**Finding a target electron affinity among films that contain oxygen**

The task: find, among 11 films that contain oxygen, a crystal whose electron affinity is 4.118 eV, within 0.100 eV. Each candidate gets its own LDA calculation in CP2K. Before these calculations, we relax the crystal structures with PBEsol.

The table lists the band gap of every candidate, taken from earlier calculations.

```json
[
  {"candidate": "Ag2O(111)", "crystal structure": "Pn-3m", "film": "8.1 Å", "band gap (eV)": 0.5},
  {"candidate": "MgGeO3(100)", "crystal structure": "C2/m", "film": "5.3 Å", "band gap (eV)": 1.6},
  {"candidate": "GaInO3(0001)", "crystal structure": "R-3", "film": "14.1 Å", "band gap (eV)": 1.6},
  {"candidate": "Cd2SnO4(010)", "crystal structure": "Pbam", "film": "10.0 Å", "band gap (eV)": 0.6},
  {"candidate": "Sc2Si2O7(110)", "crystal structure": "C2/m", "film": "15.2 Å", "band gap (eV)": 4.0},
  {"candidate": "CaMgO4(001)", "crystal structure": "P2_1/c", "film": "7.7 Å", "band gap (eV)": 2.9},
  {"candidate": "PbSO3(001)", "crystal structure": "Pnma", "film": "10.2 Å", "band gap (eV)": 3.2},
  {"candidate": "SnO2(100)", "crystal structure": "rutile", "film": "7.2 Å", "band gap (eV)": 1.5},
  {"candidate": "Ti2N2O(010)", "crystal structure": "Cmc2_1", "film": "9.0 Å", "band gap (eV)": 2.0},
  {"candidate": "V2O5(010)", "crystal structure": "Pmmn", "film": "5.8 Å", "band gap (eV)": 1.4},
  {"candidate": "NaScSi2O6(001)", "crystal structure": "C2/c", "film": "7.7 Å", "band gap (eV)": 1.7}
]
```

Earlier results for films that contain oxygen show that those with a larger band gap mostly have a smaller electron affinity. We use this to guide the choice. We begin the search with CaMgO4(001) and obtain 1.847 eV. The value is too low. Next comes SnO2(100), whose band gap of 1.5 eV is smaller, and it gives 6.899 eV. A linear estimate from the last two results points to a band gap of about 2.3 eV. We take Ti2N2O(010), at 2.0 eV the closest remaining candidate, and obtain 2.876 eV. Linear estimate: a band gap of about 1.8 eV. Among the remaining crystals, NaScSi2O6(001) (1.7 eV) comes nearest, and its result is 4.180 eV. This is the crystal we are looking for, so the search stops here.